# Pressure as a handle on the volume per atom of TaNbO4 (Pmmm)

At which pressure does the volume per atom of TaNbO4 (Pmmm) come to 11.70 Å³, within 0.02 Å³? Calculations with MACE-MPA-0 in MACE 0.3.16 answer this. Keep in mind that calculations are possible at 0, 3, 6 and 9 GPa only.

At 0 GPa, the first run gives 12.14 Å³. So far the result is too high, and it is known that pressure lowers the volume per atom. The search therefore continues with 6 GPa and obtains 11.84 Å³.

The last two runs, joined by a straight line, point to about 8.8 GPa. At 9 GPa, the nearest setting available, the result is 11.71 Å³. The target of 11.70 Å³ is now met within the tolerance, and the search is complete.